A survey of crystals that contain tellurium for a chosen effective electron mass

The aim is to identify one of 8 crystals that contain tellurium with an effective electron mass of 1.1 mₑ, accurate to 0.1 mₑ, and PBE calculations in FLEUR are carried out candidate by candidate. The crystal structures used here had previously been relaxed with r2SCAN.

For each of the candidates, the band gap has already been calculated in earlier work, and these values are collected in the table below.

| candidate | band gap (eV) |
|---|---|
| CdTe (zinc blende) | 0.66 |
| Li2Te (antifluorite) | 2.50 |
| Na2Te (antifluorite) | 2.09 |
| PbTe (rock salt) | 0.80 |
| ZnTe (zinc blende) | 1.23 |
| BeTe (zinc blende) | 2.02 |
| ZrTeH2O6 (R-3) | 2.86 |
| K2Te (antifluorite) | 2.18 |

Among crystals that contain tellurium, earlier results indicate that a larger band gap mostly goes together with a larger effective electron mass, which served as a guide in selecting the next candidate. Calculated first, K2Te has an effective electron mass of 0.3 mₑ. The value lies below the target, which points to a candidate whose band gap is larger. For ZrTeH2O6, with 2.86 eV, the result is 1.1 mₑ. This value matches the target of 1.1 mₑ within the tolerance, so this crystal is the one sought.